A scan over the share of Al replaced by In to reach a wanted transverse speed of sound for AlP (zinc blende)

Using UPET 0.3.1 with PET-OMat-S, we search for the share of Al replaced by In at which AlP (zinc blende) has a transverse speed of sound of 3.524 km/s, to within 0.100 km/s. Runs can be done at 0, 25, 50, 75 and 100 %, but not at any setting in between or beyond.

We start at 75 % and get 2.874 km/s. The value is below the target, but one run alone cannot tell us which way to move. A second run at 100 % gives 2.593 km/s. From a straight line through the two latest results, the target should be reached at about 17 %. Running at 25 %, the nearest option, gives 3.734 km/s. A straight line through the last two runs reaches the target at about 39 %. The nearest available setting is 50 %, which gives 3.233 km/s. Between 25 % and 50 %, two neighbouring settings, the result crosses the target of 3.524 km/s, yet neither result is close enough to count. The best we can offer is 25 %, which gives 3.734 km/s. Linear interpolation places the target near 35 %.

The table below lists every run described above, in the order in which they were made.

| share replaced (%) | transverse speed of sound (km/s) |
|---|---|
| 75 | 2.874 |
| 100 | 2.593 |
| 25 | 3.734 |
| 50 | 3.233 |